### Control of the band gap of ZrHf3O8 (Amm2) by the biaxial strain in the (001) plane

For ZrHf3O8 (Amm2), we search for the biaxial strain in the (001) plane that gives a band gap of 4.11 eV, within 0.02 eV, using PBE as implemented in GPAW 26.7.0. We compute this quantity only at -0.75, 0, +0.75 and +1.5 %.

We start at 0 % and obtain 4.39 eV.

A second run at +0.75 % gives 4.26 eV. It is needed because the first value is too high and one run does not show which way to move.

From a linear estimate, the target lies at about +1.62 %. The nearest setting we can use is +1.5 %, and it yields 4.11 eV.

With this value inside the tolerance around the target of 4.11 eV, the search concludes.